### Searching among crystals that contain silicon for a target mean nearest-neighbour distance

Which of 9 crystals that contain silicon has a mean nearest-neighbour distance of 2.22 Å, within 0.02 Å? The mean nearest-neighbour distance is calculated for one candidate at a time, with GFN1-xTB in tblite. The candidates and their known mean atomic mass are as follows.

\begin{tabular}{lr}
\hline
candidate & mean atomic mass (u) \\
\hline
Si2Ge7Sn (R3m) & 68 \\
Si7Ge (Cmm2) & 34 \\
Si5Sn2C (P-42m) & 49 \\
HfTiSi8C10 (Cm) & 29 \\
SiGeSn (Imm2) & 73 \\
Si5GeSn2 (Cm) & 56 \\
Si5Sn (P3m1) & 43 \\
Si4Ge4PbC (R3m) & 62 \\
Si4GeC3 (Pmm2) & 28 \\
\hline
\end{tabular}

The choice is guided by earlier results for crystals that contain silicon, which show that those with a higher mean atomic mass mostly have a larger mean nearest-neighbour distance.

1. We begin with SiGeSn, which gives 2.49 Å.
2. This is too high, so a crystal with a lower mean atomic mass is chosen next: Si5Sn2C, with a mean atomic mass of 49 u. It gives 2.21 Å.

The result falls within the tolerance, and the search among the crystals stops here after two runs.